In this example we ask which of 16 crystals that contain phosphorus has an effective electron mass of 0.144 mₑ, within 0.020 mₑ. The effective electron mass is calculated for one candidate at a time, using HSE06 in the unnamed plane-wave code.

For each candidate, the minimum direct gap is known from earlier calculations and is shown below.

| candidate | structure | minimum direct gap (eV) |
|---|---|---|
| Ag3P | ReO3 type | 2.0 |
| Ga2CuPS2 | I-4m2 | 1.6 |
| Cu3P | ReO3 type | 1.4 |
| MgSnAsP | R3m | 0.4 |
| IrGeP | Pmn2_1 | 1.1 |
| Zn2SiSnP4 | I-4 | 2.2 |
| AlIn5As3P3 | P3m1 | 1.1 |
| AlGa3Sb3P | Pmm2 | 0.9 |
| Al5Ga3As4P4 | Cm | 1.1 |
| Al5Sb3P2 | R3m | 1.0 |
| Cd2Ge2AsP3 | C2 | 1.4 |
| Ga3In2P5 | R3m | 1.6 |
| ZnSnAsP | R3m | 0.6 |
| CdSiP2 | I-42d | 2.0 |
| Na3P | ReO3 type | 1.1 |
| SiSnPb2P4 | I-4 | 0.8 |

For crystals that contain phosphorus, earlier results suggest a simple rule: where the minimum direct gap is larger, the effective electron mass is mostly larger as well. We let this rule guide the search.

A first calculation is made for Al5Ga3As4P4. The result is 0.246 mₑ.

The result exceeds the target. Following the rule of thumb, we move to a smaller minimum direct gap and calculate AlGa3Sb3P, whose minimum direct gap is 0.9 eV. The result is 0.152 mₑ.

This is the crystal we were looking for, and the search ends here after two runs.